Calculations with SevenNet-l3i5 in SevenNet serve to establish the share of O replaced by F at which MgZn2CdO4 (Pm) attains a lattice parameter a of 4.90 Å, within 0.01 Å. The available runs are restricted to the settings 0, 6.25, 12.5 and 25 %.

The initial run is made at 0 % and gives 4.74 Å. Because the initial run was made at the extreme setting and its value was too low, the search could continue in one direction only. At 6.25 % the value is 4.78 Å. Drawing a straight line through the two most recent results gives about 25.0 % for the target. The run at 25 %, the nearest available setting, gives 4.90 Å. The value is within the tolerance of the target, so the search stops here, after three runs in total.